### How the share of Cd replaced by Hg can be chosen to give ZnCd3Se2S2 (Pmm2) a set band gap

For ZnCd3Se2S2 (Pmm2), we look for the share of Cd replaced by Hg that brings the band gap to 0.6 eV, allowing a deviation of 0.1 eV, and we do so by running r2SCAN calculations in GPAW 26.7.0. The calculations, however, can be carried out only at 0, 33.3, 66.7 and 83.3 %, so any answer has to come from among these settings.

Starting at 0 %, we obtain 1.3 eV. The first run was made at one end of the range of settings, and its value came out too high. Only settings on one side of it are left to try, so we turn next to 66.7 %, which gives 0.4 eV.

We know now that the target lies between the values at 0 % and 66.7 %. A run at 33.3 %, in between, gives 0.9 eV. The target of 0.6 eV falls between the results for 33.3 % and 66.7 %, two adjacent settings, and neither is close enough to count. We therefore report the closer one, 66.7 %, with 0.4 eV, and note that a linear estimate puts the target at about 53 %.

All of the runs described above appear in the table below, which keeps them in the order in which they were made.

```
share replaced (%)  band gap (eV)
0                             1.3
66.7                          0.4
33.3                          0.9
```